Finding the strain along [001] under uniaxial stress that gives HfTi3Si4 (Pm) a target transverse strain

For HfTi3Si4 (Pm), find the strain along [001] under uniaxial stress that gives a transverse strain of -0.298 %, to within 0.070 %. You compute each setting with PBEsol in VASP. Only the settings -2.4, -1.2, +1.2 and +2.4 % are available for runs.

Run one uses -1.2 % and returns 0.334 %. So far the result is too high. We know that a crystal that is stretched in one direction usually shrinks across it. This tells us which side to search, and the next run uses +2.4 %, which gives -0.645 %.

From a linear estimate, the target lies at about +1.1 %. You run the nearest setting, +1.2 %, which gives -0.325 %. With this result the search is complete.